**Finding the biaxial strain in the (0001) plane that gives AlInAsP (P3m1) a chosen mean nearest-neighbour distance**

Using GPAW with PBE, we search for the biaxial strain in the (0001) plane at which AlInAsP (P3m1) reaches a mean nearest-neighbour distance of 2.4907 Å, within 0.0010 Å. Calculations are available only at the following settings: -2.4, -1.6, -0.8 and 0 %.

We start at 0 % and obtain 2.4994 Å. The value so far is too high. Since stretching a crystal usually moves its atoms apart, the next setting should lie on the side this indicates, so we try −1.6 %. It gives 2.4817 Å. If we draw a straight line through the last two results, it meets the target near −0.79 %. We run at −0.8 %, the closest setting available, and obtain 2.4905 Å. This lies close enough to the target, and we stop here.